# The ionisation energy of Mg2ZnCdO4 (P4mm) as a function of the thickness of a film with (110) faces

This search aims to find the thickness of a film with (110) faces at which Mg2ZnCdO4 (P4mm) attains an ionisation energy of 5.120 eV, to within 0.020 eV, using PBE calculations in VASP. Runs were possible at 4.4, 6.6, 8.9 and 11.1 Å and at no other settings, which limits the question to these points.

We begin at 11.1 Å, which yields 4.732 eV.

With the first run at a limit of the range and its value too low, the search could move in one direction only. It turned next to 8.9 Å, and the result was 4.888 eV.

Since the last change was in the right direction but too small, we go further to 4.4 Å and obtain 5.112 eV.

The value is therefore acceptable, and the search concludes after three runs in total.